For ZrSiS (P4/nmm), the biaxial strain in the (110) plane was sought at which the calculated volume per atom equals 16.26 Å³ within 0.04 Å³. All runs used r2SCAN in GPAW. Only the settings -3, -2, -1 and 0 % were accessible in the calculations.

A value of 17.07 Å³ is obtained in the first run, at 0 %. Because stretching a crystal usually gives it more volume, a result that is too high points to -1 % as the next setting. That run gives 16.80 Å³. From a straight line through the two most recent results, the target should be met at roughly -3.0 %. At -3 %, the nearest available setting, the result is 16.28 Å³. That is close enough to 16.26 Å³, and the search concludes after three runs.